The aim here is a minimum direct gap of 0.756 eV for ZrPtS4 (P2/m), to within 0.005 eV, by adjusting the biaxial strain in the (100) plane. Each trial is a calculation with PBE+rVV10L in VASP 6.6.1. These calculations start from structures that had already been relaxed, using PBE+D3(BJ) rather than the method applied here. It helps to keep in mind that the calculations cover just -3, -2, -1 and 0 %, and nothing beyond these settings.

Starting at 0 %, the calculation returns 0.804 eV.

The first run already used a setting at one end of the available range, and its result came out too high. That leaves only settings on one side to try, so the next run uses −1 %. It gives 0.768 eV.

The direction was right and the step too small. At −2 %, further along, the result is 0.756 eV.

The value now falls within the accepted range around the target, so the search is complete after three runs.